The target is a volume per atom of 29.1 Å³ for GeSn2Te4 (C2/m), within 0.2 Å³, and the setting to find is the share of Te replaced by Se. The runs used PBEsol in the unnamed plane-wave code. The available settings for runs are 0, 25, 50, 75 and 100 %, and no others.

Run one, at 0 %: 30.1 Å³.

With the first run at the limit of the range giving a value that was too high, every remaining setting lies on one side of it. Next in line was 25 %, which gave 29.2 Å³.

This meets the target of 29.1 Å³ within the tolerance, and the search stops after two runs.